Using tblite with GFN1-xTB, we search for the biaxial strain in the (0001) plane at which the density of BN (P-6m2) equals 2.293 g/cm³ to within 0.005 g/cm³. The settings open to us are limited to -2.4, -1.6, -0.8 and 0 %, so only these can be considered.

The first run, at −2.4 %, gives 2.327 g/cm³. The result is too high. Physics helps with the next choice here: stretching a crystal usually lowers its density. Following this, we move to −1.6 %, which gives 2.292 g/cm³.

That lies close enough to the target of 2.293 g/cm³, and the search is complete after two runs. To hit 2.293 g/cm³ exactly, interpolation between the runs suggests a setting of about −1.623 %.